Goal: find among 15 crystals that contain germanium one with a bulk modulus of 55.2 GPa within 5.0 GPa. Candidates are calculated one after another using PET-OMAD-S in UPET 0.3.1. For each candidate, the formation energy is already known from earlier calculations. The values are:

```
candidate    structure  formation energy (eV/atom)
CaGe2Sn         P4/mmm                     -0.3222
GeSn3             P2/m                      0.0425
Si2Ge3Sn          P3m1                      0.0730
Ti3SiGe2      P6_3/mmc                     -0.4880
PdPt3SiGe3        I4mm                     -0.4784
Pt4Si3Ge            Pm                     -0.6763
ZrHfSiGe            Pm                     -0.8886
Si4Ge6SnPb          Pm                      0.1008
Si3Ge6Sn2Pb         Cm                      0.1092
SiGe             P-3m1                      0.0169
Si8GeSn            R3m                      0.0631
MoGe2           I4/mmm                     -0.2435
Si13Ge              R3                      0.0019
Si3Ge3N8            R3                     -0.6492
Si14GeSn         P-42m                      0.0363
```

For crystals that contain germanium, earlier results link formation energy and bulk modulus. A higher formation energy mostly means a lower bulk modulus. The next candidate is chosen on that basis. Pt4Si3Ge is calculated first. It gives 180.2 GPa. Too high. So the next pick has a higher formation energy. Si4Ge6SnPb, with 0.1008 eV/atom, gives 62.5 GPa. The result is above the target. Si3Ge6Sn2Pb has a higher formation energy (0.1092 eV/atom) and is tried next. It gives 58.1 GPa. This is the crystal that was looked for. The search ends here.